# Finding a given band gap among crystals of space group Imm2

A band gap of 2.443 eV, within 0.100 eV, is sought among 16 crystals of space group Imm2. The band gap of each candidate is obtained separately from an rSCAN calculation in GPAW. All structures were first relaxed with PBEsol, and the properties were then calculated on those geometries. The candidates are listed below together with their known mean atomic mass.

| candidate | mean atomic mass (u) |
|---|---|
| Al3As2P | 44 |
| SiC | 20 |
| SiGe | 50 |
| ZnCd2SeS2 | 72 |
| In3As2P | 88 |
| In2WB2 | 87 |
| AlGaTlP3 | 66 |
| MgCd2SeS2 | 65 |
| BaSrTi2O6 | 42 |
| CsRbO2 | 63 |
| SrTi2PbO6 | 49 |
| Nb2AsP | 73 |
| AlGa2As3 | 65 |
| Al2GaP3 | 36 |
| In3Sb2As | 110 |
| SrCaTi2O6 | 32 |

For crystals of space group Imm2, earlier calculations indicate that where the mean atomic mass is higher, the band gap is mostly smaller. This trend steers the search.

1. The first candidate is CsRbO2, with a calculated band gap of 2.206 eV.
2. That is too low, so a crystal with a lower mean atomic mass is chosen next: SrTi2PbO6, whose mean atomic mass is 49 u. It gives 2.444 eV.

This result lies within the tolerance, and the crystal is the one sought.